**Screening crystals that contain aluminium by band gap**

Which of 10 crystals that contain aluminium has a band gap of 2.462 eV, within 0.100 eV? We calculated the band gap one candidate at a time with r2SCAN in VASP. The mean nearest-neighbour distance of every candidate is available from earlier calculations and is collected here.

\begin{tabular}{lr}
\hline
candidate & mean nearest-neighbour distance (Å) \\
\hline
CsAlBr2Cl2 (R3m) & 2.677 \\
AlGaIn2As2N2 (Pc) & 2.116 \\
AlIn6As5N2 (Cm) & 2.353 \\
AlPO4 (P3\_121) & 1.560 \\
LaMgAlO4 (Aem2) & 1.900 \\
Al6AsN5 (P31m) & 1.936 \\
ZrAl2 (P6/mmm) & 2.696 \\
ScAlIn2N4 (R-3m) & 2.211 \\
Al8GaInP10 (Pm) & 2.371 \\
BaAl2PbO6 (P4/mmm) & 2.045 \\
\hline
\end{tabular}

Earlier results for crystals that contain aluminium show that those with a larger mean nearest-neighbour distance mostly have a smaller band gap, which guides the choice among these candidates. A first calculation for AlIn6As5N2 yields a band gap of 0.000 eV. The value is below the target, and the next candidate therefore has a smaller mean nearest-neighbour distance. For Al6AsN5, with 1.936 Å, the result is 3.483 eV. A linear estimate from the last two results points to a mean nearest-neighbour distance of about 2.058 Å. Among those left, BaAl2PbO6 (2.045 Å) is closest, with a result of 0.000 eV. Taken together, the results so far and the rule guiding the search place the wanted crystal at a mean nearest-neighbour distance between 1.936 Å and 2.045 Å, but none of the remaining untried candidates falls in that range. The closest result was that of Al6AsN5, at 3.483 eV, so the search ends here after three runs without a match.